Aim of this experiment: find the biaxial strain in the (10-10) plane that brings the density of MgZn2O3 (P3m1) to 4.587 g/cm³ (tolerance 0.005 g/cm³). Method: PET-OMat-S, as implemented in UPET. Each run must use one of the settings -0.75, 0, +0.75 and +1.5 %. Other settings are not available.

The first run, at 0 %, gives 4.550 g/cm³. Known from physics: stretching a crystal usually lowers its density. With the current value too low, the search moves to -0.75 % and obtains 4.585 g/cm³. The target is reached within the tolerance after two runs, and the search is complete.